We look for the thickness of a film with (110) faces at which the density of states near the Fermi level of ScInCu2 (Heusler) reaches 0.565 states/eV per atom within 0.008 states/eV per atom, and answer this with PBE calculations in GPAW 26.7.0 with local orbitals. For the structures, we rely on a prior relaxation with PBEsol. Only the settings 4.5, 6.7, 8.9 and 11.2 Å are open to calculation.

A first calculation at 4.5 Å gives 0.697 states/eV per atom.

A first result above the target at the outermost setting leaves only one direction open. The search therefore turns to 8.9 Å and finds 0.568 states/eV per atom.

The value falls within the tolerance, and the search concludes here.